**Finding the strain along [010] under uniaxial stress that gives PtGe (Pnma) a chosen volume per atom**

For PtGe (Pnma), we want the strain along [010] under uniaxial stress that gives a volume per atom of 16.100 Å³ within 0.007 Å³. Calculations with PET-OMAD-S in UPET settle this. The set of possible settings is limited to -2, -1, 0, +1 and +2 %.

Our first run is at 0 %. It yields 16.138 Å³. Our value is too high. It is known that stretching a crystal usually gives it more volume. Following that, we try −2 % and obtain 16.067 Å³. A straight line through the last two runs reaches the target at about −1.1 %. The nearest available setting is −1 %, which gives 16.101 Å³. This result is close enough to 16.100 Å³, so we stop here.